The aim is to find, by calculation with r2SCAN in VASP 6.6.1, the pressure for which the lattice parameter a of CsGaO2 (Fd-3m) equals 8.093 Å within 0.020 Å. Calculations are available at 0, 5, 10 and 15 GPa and at no other settings.

The search opens with a run at 0 GPa, which gives 8.434 Å. With the current result too high, the next step follows from the fact that pressure usually shortens the lattice parameters. That step is 5 GPa, and its value is 8.296 Å. The change was right in direction but too small. A run at 10 GPa, further along, yields 8.184 Å. According to a straight line through the two most recent results, the target lies at about 14.1 GPa. Since the nearest setting available is 15 GPa, the next run is made there and gives 8.089 Å. This lies within the tolerance of the target, and the search ends after four runs.